Target: a minimum direct gap of 2.64 eV ± 0.02 eV for GeSe2 (I-42d). The setting varied is pressure, and each run is an mBJ calculation in VASP. Before these calculations, all geometries had been optimised using HSE06. The available settings are limited to 0, 2, 4, 6 and 8 GPa.

Run 1 is at 0 GPa and gives 2.69 eV. The first run used a setting at one end of the available range, and its value was too high. Only settings on one side therefore remain, and the next is 2 GPa, which gives 2.63 eV. This is within the tolerance of the target, so the search ends here.